Here we search for the biaxial strain in the (100) plane that brings the density of CsAuBr2Cl (Cm) to 5.42 g/cm³ within 0.01 g/cm³, using PET-OMat-S+D3(BJ) in UPET 0.3.1. The available settings are -2, -1, 0, +1 and +2 %, and no others can be used for a run.

We begin with 0 %, which gives 5.29 g/cm³.

The value so far is too low. Since stretching a crystal usually lowers its density, the next run uses -2 %, which gives 5.42 g/cm³. That is within the tolerance, and the search ends here.